This search concerns SrTiO3 (P6_3/mmc). We want its minimum direct gap to come to 1.603 eV, within 0.010 eV, by choosing the biaxial strain in the (0001) plane. Each setting is calculated with PBE in CP2K 2026.2. The crystal structures were relaxed beforehand with PBEsol. Only a fixed set of settings is available. These are 0, +1.2, +2.4 and +3.6 %.

A first run at 0 % gives 1.811 eV.

The first run sits at one end of the available settings. Its value is too high. Settings on one side remain to be tried. Next comes +2.4 %, with a result of 1.680 eV.

By a straight line through the last two points, the target lies at about +3.8 %. We run at +3.6 %, the nearest setting. This gives 1.606 eV.

This value is close enough to the target. No further runs are needed.